The question is which of these 11 crystals that contain thallium has a maximum zone-centre phonon frequency without LO shift of 372.67 cm⁻¹, within 20.00 cm⁻¹. The maximum zone-centre phonon frequency without LO shift is calculated with PBEsol in VASP 6.6.1, one candidate at a time.

For each candidate the mean atomic mass is already available, as listed here.

| candidate | mean atomic mass (u) |
|---|---|
| InTlPt (half-Heusler) | 171 |
| AlTlF4 (P4/mmm) | 51 |
| AlTlSeS (R3m) | 86 |
| TlPbBrCl2 (Pmma) | 112 |
| LiTl2BiCl6 (P4/mmm) | 84 |
| TlCuSeS (Pmm2) | 95 |
| HfTlCu3Se4 (P-43m) | 99 |
| ScTlS2 (P6_3/mmc) | 78 |
| TlSbO3 (R-3) | 75 |
| LiTl (CsCl type) | 106 |
| TlCuSe2 (I-42d) | 106 |

For crystals that contain thallium, earlier results link a higher mean atomic mass to a lower maximum zone-centre phonon frequency without LO shift in most cases. This is used to pick the next candidate.

First up is AlTlF4. Its maximum zone-centre phonon frequency without LO shift comes out at 619.72 cm⁻¹. Too high. The next candidate is TlCuSeS, whose mean atomic mass is higher at 95 u, and it gives 254.71 cm⁻¹. Too low. The next candidate is TlSbO3, whose mean atomic mass is lower at 75 u, and it gives 635.17 cm⁻¹. A linear estimate from the last two points places the target near a mean atomic mass of 89 u. The nearest candidate left is AlTlSeS (86 u), which gives 361.91 cm⁻¹. This is close enough to 372.67 cm⁻¹, and the search ends here after four runs.